**Li2O (antifluorite): share of Li replaced by Na required for a given lattice parameter a**

Objective: a lattice parameter a of 5.065 Å ± 0.050 Å for Li2O (antifluorite), reached by adjusting the share of Li replaced by Na. Method: PET-OMAD-S, run in UPET. Calculations are restricted to the settings 0, 25, 50, 87.5 and 100 %.

At 25 %, the first calculation yields 4.919 Å.

The result lies below the target. A second run at 0 % is made to find the direction and yields 4.579 Å.

Since the last step increased the deviation, the search switches to 87.5 %, which yields 5.447 Å.

The last two runs, joined by a straight line, point to roughly 49 %. Run at 50 %: 5.162 Å.

The target of 5.065 Å lies between the results for 25 % and 50 %, which are neighbouring settings, but neither result falls within tolerance. The closest is 50 %, at 5.162 Å. Linear interpolation between the two reaches the target at about 40 %. The search ends without a matching setting.